## How to set the pressure so that SrWO4 (I4_1/a) reaches a chosen lattice parameter a

At what pressure does SrWO4 (I4_1/a) reach a lattice parameter a of 5.3558 Å, to within 0.0080 Å? Calculations with rev-vdW-DF2 in CP2K can settle this. The choice is limited to 0, 2.5, 5, 7.5 and 10 GPa, so any answer has to be one of those.

The first run, at 7.5 GPa, gives 5.3196 Å. At this point the result is too low. The physics helps here: pressure usually shortens the lattice parameters. So 2.5 GPa is the sensible next step, and it returns 5.3956 Å. A linear estimate from the last two runs says about 5.1 GPa. So the next run is at 5 GPa, the nearest available, giving 5.3547 Å. That meets the target within the tolerance, and the search ends here.